Finding the share of Sb replaced by Bi that gives Cs5Sr2Sb3 (I4/mmm) a chosen mean nearest-neighbour distance

Calculations with PBE in ABINIT are used to find the share of Sb replaced by Bi at which the mean nearest-neighbour distance of Cs5Sr2Sb3 (I4/mmm) comes to 3.7727 Å, within 0.0030 Å. Calculations can be run only at the settings 0, 33.3, 66.7 and 100 %, so the answer has to be taken from among these values.

The search starts at 33.3 %, with a result of 3.7894 Å.

This is too high. With only one run, the direction is not yet known, so a second run is made at 100 %. It gives 3.8392 Å.

Drawing a straight line through the two latest points puts the target at roughly 11 %. At 0 %, the nearest available setting, the result is 3.7715 Å.

This meets the target of 3.7727 Å within the tolerance, and no further runs are needed.